We want the thickness of a film with (001) faces at which the mean nearest-neighbour distance of Mo (bcc) comes to 2.633 Å, give or take 0.003 Å, and we are finding it with spline MEAM in LAMMPS. We can carry out the calculations at 6.3, 9.5, 12.6 and 15.8 Å, and at no other settings.

The first run, at 12.6 Å, gives 2.688 Å. Since the value is too high and one run can't show the direction, we checked 9.5 Å as well, which gives 2.670 Å.

Right direction, not far enough yet. Going on to 6.3 Å, we get 2.633 Å. We are now within the tolerance of the target, so no further runs are needed. In total the search took three runs.